Selecting a crystal from the crystals that contain lanthanum by its volume per atom

Among 13 crystals that contain lanthanum, we searched for one with a volume per atom of 27.09 Å³, within 0.70 Å³, calculating one candidate at a time with VASP at the LDA level. Each candidate's mean atomic mass, known in advance, is listed below.

| candidate | structure | mean atomic mass (u) |
|---|---|---|
| LaGaO3 | R-3c | 51 |
| LaYO3 | R-3c | 55 |
| LaYO3 | P3m1 | 55 |
| La2LuAlO6 | C2/m | 58 |
| LaY | P4/mmm | 114 |
| LiLaP2O7 | I-4m2 | 29 |
| La3ScGe3 | P-6m2 | 97 |
| La2AlBiO6 | C2/m | 61 |
| La2AlRuO6 | Fm-3m | 50 |
| LaSc | P4/mmm | 92 |
| NaLaZr2O6 | Amm2 | 44 |
| BaLaAuSi3 | Amm2 | 93 |
| LaYTa2O8 | P2 | 60 |

For crystals that contain lanthanum, earlier results indicate that the volume per atom is mostly larger where the mean atomic mass is higher. We use this to guide the choice.

For the first candidate, LaY, the calculation gives 31.15 Å³.

As the result is too high, La3ScGe3 was taken next because of its lower mean atomic mass, 97 u, and it gives 26.86 Å³.

With this result, the search has found the crystal it was looking for, after two runs.